For Al2Ga2InAs5 (Cm), the share of As replaced by P is changed until the formation energy is -0.437 eV/atom, within 0.004 eV/atom. All runs are done with PBE in VASP. Only the values 0, 20, 60, 80 and 100 % can be sampled in the calculations.

The search begins at 100 %, which gives -0.457 eV/atom.

Run one used the outermost setting, and the value came out too low. The remaining settings are all on one side. The search moved to 60 %. This run gave -0.420 eV/atom.

From a straight line through the last two points, the target lies at about 78 %. The run at 80 % gives -0.436 eV/atom.

This value is close enough to the target. The search is complete after three runs.